This search concerned the biaxial strain in the (0001) plane needed for Mg6ZnS7 (R-3m) to reach a volume per atom of 16.52 Å³, within 0.04 Å³. The volume per atom was calculated with PET-OMat-S+D3(BJ), using UPET. The calculations were restricted to the settings -2.25, -1.5, -0.75 and 0 %, and no other values were accessible.

The first value obtained, at 0 %, was 16.94 Å³. The value so far was too high. Since stretching a crystal usually gives it more volume, the next run used -1.5 %, which gave 16.59 Å³. Continuing in the same direction as the last step, a run at -2.25 % gave 16.41 Å³. Although the target of 16.52 Å³ fell between the results for the neighbouring settings -2.25 % and -1.5 %, both missed it by more than the tolerance. The best of them was -1.5 %, which gave 16.59 Å³. A linear estimate put the target at about -1.79 %.